Screening crystals that contain carbon for a target minimum direct gap

Among 9 crystals that contain carbon, we look for a minimum direct gap of 4.357 eV, within 0.100 eV, and run PBEsol in Quantum ESPRESSO 7.5 on one candidate at a time. We take the crystal structures as relaxed with PBE and do not relax them again.

For every candidate, we know the mean atomic mass in advance, as the table shows.

| candidate | structure | mean atomic mass (u) |
|---|---|---|
| Si2GeC3 | P3m1 | 27.47 |
| Na2MgC2O6 | R-3 | 17.30 |
| CaSc2CO2 | I4/mmm | 29.00 |
| PbCO3 | Pnma | 53.44 |
| SiPbC2 | P3m1 | 64.83 |
| Si2PbC3 | P3m1 | 49.90 |
| BaC2 | I4/mmm | 53.78 |
| TiSiC2 | R3m | 24.99 |
| CaCN2 | R-3m | 20.03 |

Earlier results for crystals that contain carbon show that those with a higher mean atomic mass mostly have a smaller minimum direct gap. This guides the choice of candidates.

We begin with Na2MgC2O6, which gives 4.489 eV.

The result exceeds the target. We therefore pick CaCN2, whose mean atomic mass is higher at 20.03 u, and obtain 4.296 eV.

This crystal meets 4.357 eV, and the search concludes.